The search is for one of 12 crystals that contain tantalum with a formation energy of -2.58 eV/atom, give or take 0.10 eV/atom. Each candidate is calculated in turn with PBE in VASP 6.6.1. We can start from earlier results, which give the following values of mean nearest-neighbour distance for the candidates.

| candidate | structure | mean nearest-neighbour distance (Å) |
|---|---|---|
| Ta2ZnO6 | P4_2/mnm | 2.01 |
| TaW2Mo2 | Fmm2 | 2.74 |
| TaNbS5 | Pm | 2.39 |
| SrLi2Ta2S7 | I4/mmm | 2.49 |
| Lu3TaO7 | Cmcm | 2.07 |
| ScTaO4 | P2_1 | 2.03 |
| Ta3VO8 | P2/m | 1.99 |
| ZrTaNbSe6 | P3m1 | 2.68 |
| Ta3Nb3P2C4 | R32 | 2.21 |
| HfTa | Cmmm | 2.95 |
| Ta3Al3Ru2 | Pmm2 | 2.67 |
| TaCu | CsCl type | 2.70 |

The choice is guided by a pattern seen earlier in crystals that contain tantalum. Those whose mean nearest-neighbour distance is larger mostly have a higher formation energy.

The search begins with ZrTaNbSe6, giving -0.59 eV/atom. The result is above the target, so we turn to a crystal with a smaller mean nearest-neighbour distance, namely Ta3Nb3P2C4 (2.21 Å), which gives -0.25 eV/atom. With Ta3Nb3P2C4, the value moved away from the target rather than toward it. The mean nearest-neighbour distance is a guide, not the whole answer, so we carry on. Since we're above the target, we try Ta3VO8, with its smaller mean nearest-neighbour distance of 1.99 Å. It gives -2.61 eV/atom. This is the crystal we were looking for.